**Dependence of the volume per atom of SiC (P6_3mc) on pressure**

This section finds, by Tersoff calculations in LAMMPS, the pressure at which the volume per atom of SiC (P6_3mc) comes within 0.020 Å³ of 10.144 Å³. Calculations are available only at 0, 2.5, 5, 7.5 and 10 GPa.

Starting at 0 GPa, the value obtained is 10.355 Å³. It is known that pressure lowers the volume per atom. As the value so far is too high, the search continued with 5 GPa. The result was 10.137 Å³. This meets the target: at 5 GPa, the value is 10.137 Å³. The search took two runs.